Which of 10 crystals of three elements has a bulk modulus of 30.7 GPa within 2.0 GPa is determined by PBE+D3(BJ) calculations in VASP 6.6.1, one candidate at a time.

The mean nearest-neighbour distance of each candidate is known from earlier calculations:

```
candidate       mean nearest-neighbour distance (Å)
TiSeS (P3m1)                                   2.45
Mg2AsBr (R3m)                                  2.55
ReTeSe (P-3m1)                                 2.58
Sc2Te2Se (R3m)                                 2.77
Mg4I5Br3 (Cm)                                  2.78
HfCdBr6 (R3)                                   2.64
Al2BiSb (P4mm)                                 2.80
Al4As3P (Cm)                                   2.41
MgSiN2 (R3m)                                   1.78
PtSnS4 (P-3m1)                                 2.48
```

The choice is guided by earlier results for crystals of three elements: where the mean nearest-neighbour distance is larger, the bulk modulus is mostly lower.

The search begins with Mg4I5Br3, at 17.8 GPa.

Since the value falls short of the target, HfCdBr6 follows, with a smaller mean nearest-neighbour distance (2.64 Å) and a result of 12.6 GPa.

The rule of thumb fails for HfCdBr6, whose result moved away from the target. So the mean nearest-neighbour distance alone does not determine the outcome. The search continues. Since the value falls short of the target, Mg2AsBr follows, with a smaller mean nearest-neighbour distance (2.55 Å) and a result of 29.7 GPa.

The result meets the target of 30.7 GPa within tolerance, and the search ends with this crystal after three runs.